## Band gap of H4CSN2 (Pnma) as a function of pressure

Here the band gap of H4CSN2 (Pnma) should come out at 3.97 eV, within 0.03 eV. The unknown is the pressure. We search for it with HSE06+D3 runs in VASP. Runs are only possible at 0, 2, 4, 6 and 8 GPa.

The first run is at 0 GPa. It gives 4.61 eV.

Starting at an extreme setting gave a value that was too high. Only one direction is now open. The next run uses 2 GPa and returns 4.36 eV.

A linear estimate from the last two points puts the target near 5.1 GPa. We run at 6 GPa, the closest setting on offer, and get 4.10 eV.

Fit a straight line to the last two points. It meets the target at about 8.0 GPa. So the next run is at 8 GPa, the nearest setting, and gives 3.98 eV.

That is close enough to 3.97 eV. The search stops after four runs.